The task was to find the strain along [100] under uniaxial stress that brought the band gap of Li2PdP2O7 (Imma) to 1.04 eV, within 0.01 eV. Calculations were done with PBE in Quantum ESPRESSO 7.5. The available runs covered 0, +0.75, +1.5 and +2.25 % and no other settings.

Starting at +0.75 %, we obtained 0.97 eV.

As the value was too low and the direction unclear, we made a second run at +2.25 %. The result was 1.04 eV.

This met the target of 1.04 eV within the tolerance after two runs in total.